Screening crystals of space group P-43m for a crystal with a given shear modulus

The task is to find, among 12 crystals of space group P-43m, one whose shear modulus is 11.26 GPa, within 1.00 GPa. Candidates are calculated one after another with PET-OMAD-S in UPET 0.3.1. We start from the mean nearest-neighbour distance of each candidate, known from earlier calculations:

| candidate | mean nearest-neighbour distance (Å) |
|---|---|
| Mg4AgAu3Sb4 | 2.779 |
| Al4SbP3 | 2.422 |
| Na3VTe4 | 2.724 |
| In4SbP3 | 2.595 |
| Al3InAs4 | 2.486 |
| Ga4SbP3 | 2.409 |
| SiC7 | 1.625 |
| Ga4As3P | 2.403 |
| Zn3CdSe4 | 2.472 |
| Y3ZnTlP4 | 2.616 |
| Ge7Sn | 2.492 |
| Rb4TiSe4 | 2.845 |

We choose candidates with one rule in mind: in earlier results for crystals of space group P-43m, those with a larger mean nearest-neighbour distance mostly had a lower shear modulus.

1. First up is Al3InAs4, which gives 31.93 GPa.
2. That result is too high, so a crystal with a larger mean nearest-neighbour distance comes next: In4SbP3, whose mean nearest-neighbour distance is 2.595 Å. It gives 27.67 GPa.
3. The value is above the target. A larger mean nearest-neighbour distance is therefore sought, and Y3ZnTlP4 (2.616 Å) is calculated next, giving 8.60 GPa.

The search ends here without a match. Going by the results so far and the rule that guided the search, the crystal we want should have a mean nearest-neighbour distance between 2.595 Å and 2.616 Å, but none of the untried candidates falls in that range. The closest result came from Y3ZnTlP4, at 8.60 GPa.